### Searching crystals of space group P-3m1 for a target volume per atom

Using VASP at the PBE level, we looked for a crystal among 10 crystals of space group P-3m1 whose volume per atom is 24.8 Å³, within 0.6 Å³, one calculation at a time. The candidates with their known mean atomic mass:

```
candidate  mean atomic mass (u)
Ba2MgBr6                  86.49
Ni2Ag3                    88.20
Ca2NCl                    32.40
Ta2NbC3                   81.81
ZrW2N3                    83.49
Zr2TiO6                   36.26
Mn3CdTe4                  98.45
MnCrP2                    42.22
Ta2NbCo9                  82.10
TaNbCo4                   84.93
```

Going by earlier results for crystals of space group P-3m1, candidates with a higher mean atomic mass should mostly have a larger volume per atom, so the choice is made on that basis.

The search starts with Ta2NbC3, giving 11.2 Å³. Since the value falls short, we chose Mn3CdTe4, with a higher mean atomic mass of 98.45 u, and obtained 24.7 Å³. This is the crystal sought, so the search ends here.